We seek, among 9 crystals of space group P-6m2, a crystal with a density of 6.00 g/cm³ to within 0.20 g/cm³. Each candidate is calculated in turn with PBE, using VASP.

For guidance we have the mean atomic mass of each candidate, which is known in advance and given in the following table.

```json
[
  {"candidate": "HfHgF", "mean atomic mass (u)": 132.69},
  {"candidate": "NaLi2", "mean atomic mass (u)": 12.29},
  {"candidate": "PdPtSe2", "mean atomic mass (u)": 114.86},
  {"candidate": "Ti3PdSi", "mean atomic mass (u)": 55.62},
  {"candidate": "Al3B2Sb", "mean atomic mass (u)": 37.39},
  {"candidate": "AlIn2Sb3", "mean atomic mass (u)": 103.65},
  {"candidate": "ZnH4O3", "mean atomic mass (u)": 14.68},
  {"candidate": "NaTaO", "mean atomic mass (u)": 73.31},
  {"candidate": "CaHfS2", "mean atomic mass (u)": 70.67}
]
```

For crystals of space group P-6m2, earlier results suggest a simple guide: a higher mean atomic mass usually comes with a higher density. The choice of candidates follows this rule.

1. We begin with NaTaO, for which the calculation gives 6.23 g/cm³.
2. To bring the result down, a crystal with a lower mean atomic mass is chosen, namely CaHfS2 at 70.67 u, and it yields 6.03 g/cm³.

This is the crystal that was sought, and the search ends here.